Which share of In replaced by Ga gives InP (zinc blende) a mean nearest-neighbour distance of 2.442 Å within 0.009 Å? Calculations with PBEsol in Quantum ESPRESSO answer this. The accessible settings are limited to 0, 25, 50, 75 and 100 %.

The search begins at 100 %, with a result of 2.353 Å. Too low a value from the first run, made at the outermost setting, leaves one side to search. Running 75 % next yields 2.387 Å.

The last two runs, joined by a straight line, point to about 35 %. At 25 %, the nearest setting available, the result is 2.442 Å. With the result this close to 2.442 Å, within the tolerance, no further runs are needed. The search took three runs.